A crystal with a set density among crystals of space group I-42m that contain nitrogen

11 crystals of space group I-42m that contain nitrogen are candidates. Target density: 7.5 g/cm³, within 0.2 g/cm³. Each is calculated in turn with PBEsol in the unnamed code. Known mean atomic mass of the candidates:

```
candidate  mean atomic mass (u)
BeAl2SiN4                 18.39
Al4CN2O                   20.49
AlFe6PN2                  42.10
ZnGa2SnN4                 47.45
ZnGa2GeN4                 41.69
Ga4CN2O                   41.86
HfZnGa2N4                 54.92
AlFe6AsN2                 46.50
ZnGa2SiN4                 36.12
MgGa2SiN4                 30.98
In4CN2O                   64.41
```

For crystals of space group I-42m that contain nitrogen, earlier results link a higher mean atomic mass mostly to a higher density, which guides the next choice.

1. First candidate: MgGa2SiN4, density 4.7 g/cm³.
2. That is too low, so the next candidate has a higher mean atomic mass: HfZnGa2N4, with 54.92 u. It gives 7.4 g/cm³.

It is within tolerance, so this is the crystal sought.